We search 12 crystals of three elements for one with an effective electron mass of 0.66 mₑ, within 0.03 mₑ, and calculate the effective electron mass with WC in SIESTA 5.4.2 for one candidate at a time. These calculations start from structures that we relax beforehand with PBE. For each candidate, the band gap is already known from earlier calculations:

```
candidate,structure,band gap (eV)
ScInO3,R3c,2.6
TaBiO4,I4_1/a,3.3
Ba2Bi2O5,P2_1/c,2.0
BaTiO3,C222_1,2.1
Ba2Sb2O5,P2_1/c,1.7
Mg2As2O7,C2/m,2.9
Ba2As2O5,P2_1/c,3.1
BiSbO4,I4_1/a,2.1
K2Pd3Te4,Fddd,0.3
CaMgGe,half-Heusler,0.9
Sc4InN5,C2/m,0.7
Al2Ga3P5,I-4m2,1.4
```

Earlier results for crystals of three elements show that those with a larger band gap mostly have a larger effective electron mass, and this guides the choice. The first candidate is Ba2As2O5, and its effective electron mass comes out at 1.01 mₑ. Too high. We therefore turn to Ba2Bi2O5, whose band gap is smaller at 2.0 eV, and obtain 0.67 mₑ. This is the crystal in question, and the search ends after two runs.